The question is which pressure brings the density of FeNi (P4/mmm) to 9.1 g/cm³, within 0.1 g/cm³. Calculations with PBE in Quantum ESPRESSO answer it. Runs are available only at 0, 5, 10 and 20 GPa.

The search begins at 5 GPa, with a result of 8.6 g/cm³.

The last result was too low. Given that pressure raises the density, 10 GPa is chosen next. It yields 8.8 g/cm³.

By a linear estimate the target lies at about 17.5 GPa. The next run is at the nearest available setting, 20 GPa: 9.1 g/cm³.

The target was 9.1 g/cm³. This result is within tolerance, and the search stops here.

Complete run log, in sequence:

| pressure (GPa) | density (g/cm³) |
|---|---|
| 5 | 8.6 |
| 10 | 8.8 |
| 20 | 9.1 |